Aim: among 15 crystals that contain aluminium, find one with a band gap of 0.8 eV, within 0.1 eV. Candidates are calculated one by one with G0W0@PBEsol in VASP 6.6.1. The structures used here were relaxed in advance at the PBE level.

The table lists the mean atomic mass of each candidate, which is already known.

```
candidate          mean atomic mass (u)
Al3InO6 (R3)                      29.18
Al3GaAs2P2 (Fmm2)                 45.31
ScAlN2 (P-6m2)                    24.99
MgAl2C2 (P-3m1)                   20.46
AlGaInP3 (P3m1)                   50.74
Al2In2SbAs2P (Pm)                 73.27
Ga3AlN4 (P-43m)                   36.52
Al3AsP2 (I-4m2)                   36.30
Al4P3N (P-43m)                    26.86
Al2In2AsP3 (Fmm2)                 56.43
YSc2AlN4 (Cm)                     32.73
Al2InP3 (Pmm2)                    43.62
AlGa2In3N6 (P31m)                 49.58
Al3BAs4 (P-43m)                   48.93
Al2GaAs3 (Imm2)                   58.08
```

Earlier results suggest a rule for crystals that contain aluminium. Those with a higher mean atomic mass mostly show a smaller band gap, and the next candidate is picked accordingly.

The search starts with Al4P3N, whose band gap comes out at 1.4 eV.

Above the target, so the search moves to a higher mean atomic mass. Al3AsP2, with 36.30 u, gives 2.2 eV.

Al3AsP2 does not follow the guide: its result is further off. Mean atomic mass alone does not decide the matter, and the search continues. Since the value is too high, AlGaInP3 is chosen for its higher mean atomic mass of 50.74 u. Its result is 1.7 eV.

Too high. The next candidate should have a higher mean atomic mass, so Al2GaAs3 (58.08 u) is tried. It gives 2.0 eV.

For Al2GaAs3, the result moved away from the target rather than towards it. Mean atomic mass is therefore not the whole story. The search continues. Since the value is too high, Al2In2SbAs2P is chosen for its higher mean atomic mass of 73.27 u. Its result is 0.8 eV.

Having found the crystal that meets the target, the search stops after five runs.